Among 12 crystals of space group Amm2, I searched for one with a density of states near the Fermi level of 0.31 states/eV per atom, within 0.02 states/eV per atom. The calculations used LDA in CP2K 2026.2, one candidate per run.

I looked up the mean nearest-neighbour distance for each candidate in earlier calculations. The table below lists them.

```
candidate   mean nearest-neighbour distance (Å)
Mn5FeGe2                                 2.4470
Ti2VSi3                                  2.5566
YNiC2                                    1.8013
Al2In2As3N                               2.2442
Zn3GaNi3Sb                               2.4765
Ca2GaSb                                  2.9187
Ca2InSb                                  3.0522
CuSn3O4                                  2.0474
Al2B2SbN3                                1.6477
CdCoB2                                   1.9959
Ca2AlSb                                  2.9475
TiNiSi4                                  2.4217
```

The choice was guided by earlier results for crystals of space group Amm2. In those, a larger mean nearest-neighbour distance mostly came with a higher density of states near the Fermi level.

The search began with Zn3GaNi3Sb. That gives 0.41 states/eV per atom.

The value is too high. Next came TiNiSi4, with a smaller mean nearest-neighbour distance of 2.4217 Å. That gives 0.52 states/eV per atom.

TiNiSi4 took the result further from the target. That shows the mean nearest-neighbour distance is only a rough guide. Next comes CdCoB2, chosen for its smaller mean nearest-neighbour distance of 1.9959 Å because the last result was too high, and it yields 0.55 states/eV per atom.

With CdCoB2, the rule of thumb failed. Other factors besides mean nearest-neighbour distance matter here. To bring the value down, Al2B2SbN3 is next, as its mean nearest-neighbour distance is smaller (1.6477 Å). The result is 0.16 states/eV per atom.

A straight line through the last two points suggests a mean nearest-neighbour distance of about 1.7816 Å. So I took YNiC2, at 1.8013 Å, the closest remaining match. That gives 0.32 states/eV per atom.

So this is the crystal that meets 0.31 states/eV per atom.